This section determines the biaxial strain in the (001) plane at which Li4GeO4 (P-1) has a mean nearest-neighbour distance of 1.8660 Å, within 0.0009 Å, using PET-OMat-S in UPET. At present, runs can be set up at -2, -1, 0, +1 and +2 % only.

At 0 %, the first run gives 1.8632 Å. So far the value is too low. Since stretching a crystal usually moves its atoms apart, the next setting lies on the side that corrects this, and +2 % gives 1.8705 Å. From a linear estimate through the last two runs, the target lies at about +0.8 %. The closest setting, +1 %, gives 1.8678 Å. Neither 0 % nor +1 % comes within the tolerance, although their results enclose 1.8660 Å and no setting lies between them. Of the two, +1 % is closer, with 1.8678 Å. Interpolating linearly gives about +0.6 % as the point where 1.8660 Å would be reached.